Tuning the density of ThGa2 (P6/mmm) by biaxial strain in the (0001) plane

Target: a density of 9.686 g/cm³ within 0.010 g/cm³ for ThGa2 (P6/mmm). Variable: biaxial strain in the (0001) plane. Calculations: PBEsol, the unnamed code. The admissible settings are -1.5, -0.75, 0, +0.75 and +1.5 %, and no others.

Starting at +1.5 %: 9.405 g/cm³. Result so far: too low. Known relation: stretching a crystal usually lowers its density. Next setting accordingly: 0 %. Value: 9.542 g/cm³.

By a straight line through the last two points, the target lies at about -1.58 %. Next run at -1.5 %, the nearest possible setting, gives 9.685 g/cm³. This is within the tolerance, and the search ends.